# Tuning the lattice parameter b of ZrHfN2 (C2/m) by share of N replaced by C

The question is which share of N replaced by C gives ZrHfN2 (C2/m) a lattice parameter b of 3.2250 Å, within 0.0010 Å. It was answered by calculations with PET-OMat-S in UPET. Calculations are available only at the following settings: 0, 6.25, 12.5 and 25 %.

At 12.5 %, the starting point, the result is 3.2373 Å. The result lies above the target. To learn which way to move, a second run was made at 0 %, and it gives 3.2245 Å. That is close enough to the target of 3.2250 Å, and the search ends. To hit 3.2250 Å exactly, interpolation between the runs suggests a setting of about 0.49 %.